I search for the pressure that brings the volume per atom of KLaSn2O6 (P4/mmm) to 13.028 Å³ ± 0.040 Å³, calculating with MACE-MPA-0 in MACE. Runs are available at 0, 2.5, 5, 7.5 and 10 GPa and at no other settings.

Starting at 0 GPa, I get 13.816 Å³. My current result is too high, and pressure lowers the volume per atom. I therefore chose 2.5 GPa and obtained 13.594 Å³. From a straight line through the last two points, the target lies at roughly 8.9 GPa. I use 10 GPa and get 13.046 Å³. This result lies within the tolerance of the target, and I stop after three runs.